**A hunt through crystals of space group Cm for a target minimum direct gap**

Here the goal is a minimum direct gap of 2.82 eV, to within 0.20 eV, and the candidates are 11 crystals of space group Cm. Using r2SCAN in GPAW, we calculate them one at a time. The formation energy of every candidate is known from previous calculations. Here they are:

| candidate | formation energy (eV/atom) |
|---|---|
| Sn2Sb2Te3S2 | -0.1843 |
| Cd5PbS6 | -0.7384 |
| AlInBAs3 | -0.2149 |
| HfSi2Ge4SnO16 | -2.2277 |
| Sc2GeSnO7 | -2.6897 |
| NaGaHg2Se3S | -0.6504 |
| Y3Sc3AlN7 | -1.8654 |
| In2B3P2N3 | -0.1301 |
| LaLuY2O6 | -3.7599 |
| Al4In2As3P3 | -0.5717 |
| ScAl2B5P8 | -0.2657 |

Previous results give us a rule of thumb for crystals of space group Cm. When their formation energy is higher, their minimum direct gap is mostly smaller, and this guides the choice.

The search begins with Sc2GeSnO7, giving 4.40 eV. The value lies above the target. A crystal with a higher formation energy should help, so Y3Sc3AlN7 (-1.8654 eV/atom) is next, giving 1.33 eV. The linear estimate from the last two results is a formation energy of about -2.2655 eV/atom. That makes HfSi2Ge4SnO16, with -2.2277 eV/atom, the nearest remaining match, and it gives 2.87 eV. That matches the target of 2.82 eV, so this crystal is the one the search was after.